Among 13 crystals that contain aluminium, I wanted to find one with a density of 1.80 g/cm³, allowing 0.20 g/cm³. Rather than calculating all of them, I computed the density with PBE in VASP for one candidate after another. The table below gives the mean atomic mass of every candidate, which was known before the search began.

```
candidate	mean atomic mass (u)
Al2Ga2SbAs2P (Amm2)	62
Al3Co2CuW2 (Pmmm)	79
Al3In3AsP5 (P1)	55
Y2Sc2Al3N7 (R-3m)	32
Al4Ni3Pt (P4/mmm)	60
CaLiAlP2 (Pmmm)	27
Al3CoRu2 (Pmmm)	57
TiAlNiRh (P4mm)	59
Sc4AlGaN6 (Pmmn)	30
AlCoCu2 (Cmmm)	53
Al2Ga2AsP3 (Cm)	45
AlGa3Sb2As2 (R3m)	79
SrAl2SnO6 (R32)	36
```

In earlier results for crystals that contain aluminium, the mean atomic mass and the density have mostly risen together, a higher mean atomic mass going with a higher density. I follow this trend in picking the next candidate. I began with TiAlNiRh, for which the density comes out as 7.19 g/cm³. The result is above the target. Moving to a lower mean atomic mass, I took CaLiAlP2, at 27 u, which gives 1.89 g/cm³. The search is over: this is the crystal that meets the target of 1.80 g/cm³.